Target: a lattice parameter c of 11.85 Å for Ba3ZrTi2O9 (P4mm), within 0.03 Å, set by pressure. Runs use PET-OMat-S in UPET. Calculations are available only at 0, 5, 10, 15 and 20 GPa.

At 0 GPa, the first result is 12.46 Å. With the value too high and given that pressure usually shortens the lattice parameters, the next run uses 5 GPa. It gives 12.17 Å. A straight line through the last two runs reaches the target at about 10.5 GPa. The nearest available setting, 10 GPa, gives 12.02 Å.

By a straight line through the last two results, the target lies at about 15.7 GPa. Run at the nearest setting, 15 GPa: 11.93 Å. A linear estimate from the last two runs puts the target near 19.4 GPa. The closest setting available is 20 GPa, which gives 11.85 Å. This meets the target within the tolerance, and no further runs are needed.